Screening crystals that contain aluminium for a specified density

Among 14 crystals that contain aluminium, we seek a density of 3.0 g/cm³, allowing a deviation of 0.1 g/cm³. Calculations with GFN1-xTB in tblite 0.8.0 proceed one candidate at a time.

The table below gives the known mean atomic mass of each candidate.

```
candidate      structure  mean atomic mass (u)
AlGa3In6P10           C2                 61.74
AlGa4InAs6            Cm                 72.52
Al4Ga4As3P5           Cm                 47.90
AlIn2AsP2          I-4m2                 65.58
Al4AsP3       I2_12_12_1                 34.47
AlB3As2N2            R3m                 29.66
GaAlAs2            P-4m2                 61.64
Al8SbAsP6            R3m                 37.40
AlGa4InAs2P4          Cm                 57.87
AlGaIn6P8             Pm                 64.59
Al2GaAs3           I-4m2                 58.08
AlGa6InAs6P2          Cm                 66.98
Al6GaAs6P           Imm2                 50.87
AlGa5As5P             Pm                 65.10
```

Earlier calculations on crystals that contain aluminium reveal a trend: the crystals with a higher mean atomic mass mostly show a higher density as well. The search follows this trend.

We begin with AlGa5As5P, which gives 4.6 g/cm³.

This result is too high, so we turn to a crystal with a lower mean atomic mass: Al4AsP3, whose mean atomic mass is 34.47 u. It gives 2.7 g/cm³.

From a linear estimate through the last two points, the target requires a mean atomic mass near 39.31 u. The nearest remaining candidate is Al8SbAsP6, at 37.40 u, which gives 2.8 g/cm³.

A linear estimate from the last two results places the target near a mean atomic mass of 43.26 u. We take Al4Ga4As3P5, the closest of those left at 47.90 u, and obtain 3.6 g/cm³.

After four runs, the search ends without a match. The results so far, together with the rule that guides the search, place the wanted crystal at a mean atomic mass between 37.40 u and 47.90 u, but none of the untried candidates falls in that range. The closest result belongs to Al8SbAsP6, at 2.8 g/cm³.